**Finding the strain along [100] under uniaxial stress that gives Zr2HfTiN4 (Pmm2) the wanted transverse strain**

This search concerns Zr2HfTiN4 (Pmm2). We want the strain along [100] under uniaxial stress at which its transverse strain is −0.21 %, within 0.04 %. All runs use PET-MAD-S 1.6 in UPET. You can run the calculation at -1.5, -0.75, +0.75 and +1.5 %, but at no other setting.

We start at −0.75 %. The result is 0.20 %.
The current value is too high. Because a crystal that is stretched in one direction usually shrinks across it, the next setting is +1.5 %. This run gives −0.39 %.
From the last two runs, a straight line points to about +0.81 %. We use +0.75 %, the nearest available setting. The result is −0.20 %.
The result is within the tolerance. The search is done.